The question is at which biaxial strain in the (0001) plane the volume per atom of Si4Ge7Sn (P3m1) comes to 24.8 Å³, within 0.1 Å³. The runs use GFN1-xTB in tblite 0.8.0. Calculations can be done at 0, +1, +2 and +3 % and at no other setting.

First run at 0 %. Result: 24.1 Å³. The value is too low. We know that stretching a crystal usually gives it more volume. So we move to +2 %. The result is 24.8 Å³. This is close enough. The search stops.